Selecting from crystals that contain gold by density

Calculations with PBEsol in SIESTA were made, one candidate at a time, to find which of 10 crystals that contain gold reached a density of 13.3 g/cm³, within 0.2 g/cm³. The search made use of the mean atomic mass, known for every candidate, as listed in the following table.

| candidate | structure | mean atomic mass (u) |
|---|---|---|
| AuRuGe2 | Pmn2_1 | 110.8 |
| LaMnAu2 | P4/mmm | 146.9 |
| MgAuF3 | cubic perovskite | 55.7 |
| CoAuPb4 | I422 | 180.8 |
| CaAuSb | P6_3/mmc | 119.6 |
| ZrAu2 | I4/mmm | 161.7 |
| RbAuO2 | Cmcm | 78.6 |
| Au2S | Pn-3m | 142.0 |
| AuPd2Sn | P3m1 | 132.1 |
| ScAuSn | P6_3/mmc | 120.2 |

Previous results for crystals that contain gold indicated that the mean atomic mass and the density mostly rose together, with a higher mean atomic mass usually meaning a higher density. This informed the selection.

The calculation for ScAuSn, the first candidate, gave 9.9 g/cm³. This was too low, so a crystal with a higher mean atomic mass was tried next: ZrAu2, with a mean atomic mass of 161.7 u. It gave 14.8 g/cm³. A straight line through the last two results placed the target at a mean atomic mass of about 149.0 u. Of the remaining candidates, LaMnAu2 came nearest, with 146.9 u, and gave 12.1 g/cm³. The closest value obtained was 12.1 g/cm³, for LaMnAu2. The results up to that point, read together with the rule used to choose candidates, indicated that the wanted crystal would have a mean atomic mass between 146.9 u and 161.7 u. Because no remaining candidate had a mean atomic mass within that range, the search was concluded after three runs without a match.